We had 11 crystals that contain tin and wanted one with a mean nearest-neighbour distance of 1.9422 Å, give or take 0.0300 Å. Each candidate took its own AM05 calculation in SIESTA, one after the other. We already had the mean atomic mass for each candidate, as the table below shows.

| candidate | mean atomic mass (u) |
|---|---|
| SnPb2TeS2 (Imm2) | 120.8 |
| V3SnO8 (Immm) | 33.3 |
| Cu2ZnSnS4 (P-42c) | 54.9 |
| Ag2Au3Sn (C2/m) | 154.2 |
| SnAs (rock salt) | 96.8 |
| PdSn (Pnma) | 112.6 |
| Si4Ge5Sn (I-4) | 59.4 |
| MgSn2As2 (R-3m) | 82.3 |
| Y4Al2Si4SnPb (P-1) | 70.7 |
| TiSnPb2O6 (P4/mmm) | 67.7 |
| Au3SnSb2 (Cmmm) | 158.9 |

We relied on a trend from earlier results for crystals that contain tin: a higher mean atomic mass mostly came with a larger mean nearest-neighbour distance.

The first candidate was SnPb2TeS2, and its mean nearest-neighbour distance came out as 2.9572 Å. The value was too high. Next came V3SnO8, a crystal with a lower mean atomic mass (33.3 u), and it gave 1.9296 Å. That result met the target, and we were done after two runs.